## Finding the biaxial strain in the (0001) plane at which Ca4Li2ZnCd (R-3m) reaches a target in-plane stress

At which biaxial strain in the (0001) plane the in-plane stress of Ca4Li2ZnCd (R-3m) comes to 0.81 GPa, within 0.20 GPa, is settled here by calculations with PBEsol in VASP. Within this work, runs are possible at -3, -1.5, +1.5 and +3 % and at no other settings.

The first run, at +3 %, gives 1.47 GPa. It is known that more stretching needs more tensile stress. With the present value too high, the next run therefore uses +1.5 %, which yields 0.75 GPa. With this value inside the tolerance, the search is complete after two runs.